WAs2 (C2/m): the strain along [010] under uniaxial stress is sought at which the density equals 10.89 g/cm³ within 0.01 g/cm³. Runs use HSE06 in the unnamed plane-wave code. Runs are available only at 0, +1, +2 and +3 %.

At +2 % the result is 10.95 g/cm³.
The result so far is too high, and stretching a crystal usually lowers its density. This points to +3 %, which gives 10.89 g/cm³.
The target was 10.89 g/cm³. This result is within tolerance, and the search stops here.